# Solving for biaxial strain in the (0001) plane: the minimum direct gap of SnPbO2 (R3m)

The task: find the biaxial strain in the (0001) plane at which SnPbO2 (R3m) has a minimum direct gap of 1.94 eV, to within 0.01 eV. We compute with HSE06@PBE in GPAW. The structures come from a prior relaxation with PBE. Runs are possible at -3, -1.5, 0, +1.5 and +3 %, and at no other setting.

The search begins at 0 %, which gives 1.92 eV.

That is too low, and one run does not show which way to go, so we try −3 %. It gives 1.82 eV.

We reverse direction and run at +3 %, which gives 2.05 eV.

The target lies between the results at 0 % and +3 %, so we run at +1.5 %, between them. It gives 1.98 eV.

The target 1.94 eV lies between the results for 0 % and +1.5 %, which are neighbouring settings, but neither result falls within the tolerance. The closest is 0 %, with 1.92 eV. A straight line between the two results reaches the target at about +0.5 %.

The table lists every run described above, in the order in which we make them.

```
strain (%)  minimum direct gap (eV)
0                              1.92
−3                             1.82
3                              2.05
1.5                            1.98
```